Picking one of the crystals of space group P3m1 by its shear modulus

We go through 17 crystals of space group P3m1 one at a time, computing the shear modulus with PBEsol in GPAW 26.7.0, until one lands within 2.00 GPa of 94.10 GPa. Below, the table gives each candidate with its volume per atom from earlier calculations.

| candidate | volume per atom (Å³) |
|---|---|
| MgZnCd2Te4 | 32.25 |
| Hg2SeS | 27.28 |
| Zn2Cd2SeS3 | 22.65 |
| Mg2SeS | 24.28 |
| Cd2TeSe | 30.88 |
| AlGa5As6 | 23.02 |
| AlGeP | 21.41 |
| MgCdHgSe3 | 27.71 |
| Al3P2N | 16.90 |
| BeHgS2 | 19.29 |
| Al2AsP | 21.71 |
| TaMo2SiC4 | 12.31 |
| Ge3Sn2C | 22.26 |
| Al2InAsP2 | 22.85 |
| VSiC2 | 10.85 |
| Zn2CdTe2Se | 27.83 |
| AlInBiP | 28.34 |

Earlier results for crystals of space group P3m1 show that those with a larger volume per atom mostly have a lower shear modulus. This guides the choice of candidates.

1. Starting candidate AlGeP. Result: 46.46 GPa.
2. We need a higher value and turn to VSiC2, with a smaller volume per atom of 10.85 Å³. It returns 92.80 GPa.

The calculation for VSiC2 returns 92.80 GPa, which meets the target after two runs.